**Finding the pressure at which TiN (rock salt) reaches a given Fermi velocity**

The Fermi velocity of TiN (rock salt) should reach 7.579 ×10⁵ m/s, within 0.010 ×10⁵ m/s. The pressure needed for this is found from PBEsol calculations in VASP. Calculations are available only at the following settings: 0, 3, 6, 9 and 12 GPa.

The run at 3 GPa comes first and gives 7.363 ×10⁵ m/s. This is too low, and one run does not show which way to go. A second run at 0 GPa gives 7.285 ×10⁵ m/s. By a linear estimate, the target lies at about 11.3 GPa. The next run uses the nearest available setting, 12 GPa, and gives 7.579 ×10⁵ m/s. The value falls inside the tolerance around the target, 7.579 ×10⁵ m/s, and the search ends.